# Setting the share of Zn replaced by Cd to obtain a target volume per atom for ZnSe (zinc blende)

Our question concerns ZnSe (zinc blende): what share of Zn replaced by Cd brings its volume per atom to 26.3 Å³, give or take 0.3 Å³? To find out, we run PBE calculations in GPAW 26.7.0. Only 0, 25, 50, 75 and 100 % are available as settings for the runs, and any answer must be chosen from among them.

The first calculation, at 0 %, yields 23.5 Å³. Run one took an extreme setting and fell short. Settings on one side are all that is left. Trying 50 % gives 26.4 Å³. This meets the target of 26.3 Å³ within the tolerance, and the search is complete. An interpolation between the runs places the exact value of 26.3 Å³ at about 48.3 %.